Calculations with MACE-MPA-0+D3(BJ), run in MACE 0.3.16, are used here to find the strain along [1-100] under uniaxial stress that brings the volume per atom of W3MoSeS7 (P3m1) to 18.14 Å³ within 0.01 Å³. Runs are possible at -1.5, -1, -0.5 and 0 %, and at no other settings.

To begin with, a calculation at 0 % yields 18.17 Å³. The result so far is too high, and physics points the way: stretching a crystal usually gives it more volume. Moving accordingly to -1 % gives 18.07 Å³. Going by a straight line through the last two runs, the target should be near -0.30 %. The nearest setting, -0.5 %, produces 18.12 Å³. Neither -0.5 % nor 0 % lands within the tolerance, although these neighbouring settings give results on either side of 18.14 Å³. The nearer one is -0.5 %, with 18.12 Å³. Interpolating in a straight line, the target would be reached at about -0.30 %.